Our search covers 14 films with (110) faces that contain nitrogen. The target is an electron affinity of 4.75 eV with a tolerance of 0.10 eV. Each step is one calculation with PBEsol in the unnamed code. Earlier calculations provide a useful starting point. The table lists the band gap of every candidate.

| candidate | crystal structure | film | band gap (eV) |
|---|---|---|---|
| Sc3In2N5(110) | C2/m | 9.1 Å | 0.744 |
| GaAlN2(110) | P4/mmm | 8.3 Å | 0.980 |
| GaN(110) | – | 10 Å, Ga at the surface | 1.591 |
| ScAlN2(110) | P4/mmm | 4.3 Å | 1.087 |
| HfNF(110) | half-Heusler | 9.1 Å | 3.132 |
| La2SeNF(110) | C2/m | 15.1 Å | 2.082 |
| In2PN(110) | Pmc2_1 | 6.6 Å | 1.002 |
| Cd2Ge2As3N(110) | – | 8 Å, N at the surface | 0.526 |
| ScN(110) | zinc blende | 8.6 Å | 1.454 |
| Ga2InN3(110) | – | 10 Å, In at the surface | 0.190 |
| In2AsN(110) | – | 9 Å, N at the surface | 0.162 |
| YSc3InN5(110) | I4mm | 9.2 Å | 0.686 |
| Sc4InN5(110) | C2/m | 12.1 Å | 0.923 |
| AlN(110) | zinc blende | 12.4 Å | 2.717 |

For films with (110) faces that contain nitrogen, earlier results suggest a pattern. Where the band gap is larger, the electron affinity is mostly smaller. We let this guide the search. Our first calculation is for AlN(110). The electron affinity is 3.01 eV. That is too low, so next we pick a crystal with a smaller band gap: In2PN(110), at 1.002 eV. It gives 4.32 eV. A linear estimate from the last two results points to a band gap of about 0.439 eV. Among the remaining crystals, Cd2Ge2As3N(110) is closest at 0.526 eV, and it yields 4.44 eV. Too low. To bring the value up, we move to a smaller band gap. The next candidate is Ga2InN3(110) with 0.190 eV, and it gives 4.57 eV. The value is below the target. We therefore choose In2AsN(110), which has a smaller band gap of 0.162 eV, and obtain 4.70 eV. We are now within the tolerance, so this is the crystal the search was meant to find.